Screening crystals that contain aluminium by effective hole mass

Question: which of 9 crystals that contain aluminium has an effective hole mass of 0.245 mₑ, within 0.008 mₑ? We calculate the effective hole mass with PBEsol in VASP 6.6.1, one candidate at a time.

From earlier calculations, the band gap of each candidate is already known:

| candidate | band gap (eV) |
|---|---|
| ScZn4AlO7 (P6_3/mmc) | 1.811 |
| Al5As4P (Imm2) | 1.293 |
| Y4AlGaAs6 (P3m1) | 0.523 |
| CaAlSbO (P6_3mc) | 1.290 |
| Al3Ga4Sb7 (R3m) | 0.334 |
| Al2Ga3InP6 (C2) | 1.456 |
| Al6GaAs7 (I-4m2) | 1.315 |
| Al2GaP3 (Imm2) | 1.460 |
| AlGaS3 (R-3c) | 1.164 |

For crystals that contain aluminium, earlier results point one way: a larger band gap mostly comes with a larger effective hole mass. The choice of candidate follows this. The first run, for Al6GaAs7, gives 0.213 mₑ. The value falls short. A larger band gap should help, so Al2Ga3InP6, at 1.456 eV. It gives 0.248 mₑ. So this is the crystal we were looking for.